Among 12 films that contain tin, which reaches an ionisation energy of 6.10 eV to within 0.07 eV? GPAW 26.7.0 calculations with PBEsol, one candidate at a time, will tell. Previous calculations provide the band gap for each candidate, shown in the table.

```
candidate        crystal structure                    film  band gap (eV)
Cs2SnI4Br2(110)               Imm2                  19.8 Å            0.4
ZnSnAs2(110)                 I-42d                   4.1 Å            0.9
Si3GeSn2(100)                I-4m2         6.2 Å, H-capped            1.0
Na2CdSnTe4(100)              I-42m                   8.2 Å            1.1
K2Sn2AsP(10-10)                  –   7 Å, P at the surface            0.4
Sn3N4(0001)                 P6_3/m                   3.4 Å            1.2
SnS2(110)                    I-42d                  11.7 Å            1.5
SnSe(110)                        –  8 Å, Se at the surface            0.6
GeSnN2(010)                   Ima2                  11.5 Å            0.6
Sn2SeS(100)                 Pmn2_1                   8.2 Å            1.0
Sn3Se2S(10-10)               P-3m1                  10.8 Å            0.2
SiGe2Sn(010)                  Fmm2         9.9 Å, H-capped            0.5
```

The band gap serves as a guide here, since earlier results for films that contain tin show that a larger band gap mostly comes with a higher ionisation energy.

First run: K2Sn2AsP(10-10), giving 3.11 eV.

Too low, so next comes a crystal with a larger band gap: SnS2(110), at 1.5 eV. It gives 6.46 eV.

Since that is too high, Sn3N4(0001), with a smaller band gap of 1.2 eV, is next. Result: 6.14 eV.

That is the crystal sought. Search complete after three runs.